Using LDA in VASP, we look for the share of Sc replaced by Al at which ScN (rock salt) reaches a maximum zone-centre vibration frequency of 727.58 cm⁻¹, allowing a deviation of 2.00 cm⁻¹. Runs exist for 0, 50, 75 and 100 % and for no other settings, so the question has to be answered on this grid.

The search begins at 75 %, where the value is 722.11 cm⁻¹.

That is too low, and a single run does not show which way to move, so a second run follows at 100 %. It gives 731.51 cm⁻¹. The settings 75 % and 100 % are neighbours in the available range, and the target of 727.58 cm⁻¹ lies between their results, yet neither result falls within the tolerance. The closer of the two is 100 %, with 731.51 cm⁻¹. A straight line between the two results reaches the target at about 90 %.